The aim was to find the shear strain between [001] and [110] at which CdS (zinc blende) has a mean nearest-neighbour distance of 2.5598 Å, to within 0.0005 Å, using PET-OMat-S calculations in UPET. Calculations are available only at 0, +2.25, +4.5 and +6.75 %, so the answer is limited to these settings.

A first calculation at 0 % yields 2.5704 Å. With the first run at an extreme setting giving too high a value, there was only one way to go, and +4.5 % was run next, giving 2.5629 Å.

From a straight line through the two latest points, the target should lie at about +6.4 %. The closest setting, +6.75 %, gives 2.5596 Å. This is within the tolerance, which ends the search after three runs.